Which of 9 titanium-doped crystals that contain sulfur has a maximum gap near the Fermi level of 1.900 eV, within 0.040 eV, is settled here by calculating the candidates one after another with r2SCAN in VASP 6.6.1. The table below lists the change in volume per atom of each candidate, taken from earlier calculations.

| candidate | crystal structure | defect | change in volume (%) |
|---|---|---|---|
| AlAgS2 | I-42d | Ti-doped, cell of 32 atoms | 0.9 |
| ZnS | P6_3mc | Ti-doped, cell of 36 atoms | 1.2 |
| AgGaS2 | I-42d | Ti-doped, cell of 32 atoms | 0.6 |
| SnS2 | Fd-3m | Ti-doped, cell of 24 atoms | -1.7 |
| CdS | zinc blende | Ti-doped, cell of 32 atoms | -0.5 |
| SnSeS | C2 | Ti-doped, cell of 24 atoms | -1.7 |
| MgSc2S4 | spinel | Ti-doped, cell of 28 atoms | -1.0 |
| VCu3S4 | I-42m | Ti-doped, cell of 32 atoms | 0.8 |
| Hf2SN2 | P-3m1 | Ti-doped, cell of 30 atoms | -1.0 |

Within titanium-doped crystals that contain sulfur, earlier results show that the maximum gap near the Fermi level is mostly larger where the change in volume per atom is larger. This tendency guides the selection. First, Ti-doped MgSc2S4 is calculated, giving a maximum gap near the Fermi level of 1.182 eV. With the value too low, Ti-doped AgGaS2 follows, having a larger change in volume per atom of 0.6 %. It gives 1.022 eV. Moving away from the target, the result for Ti-doped AgGaS2 runs against the rule of thumb, and change in volume per atom evidently is not all that counts. The search goes on. To bring the value up, the next candidate is Ti-doped ZnS, whose change in volume per atom is larger at 1.2 %. The result is 1.896 eV. With this result inside the tolerance, the search among crystals ends after three runs.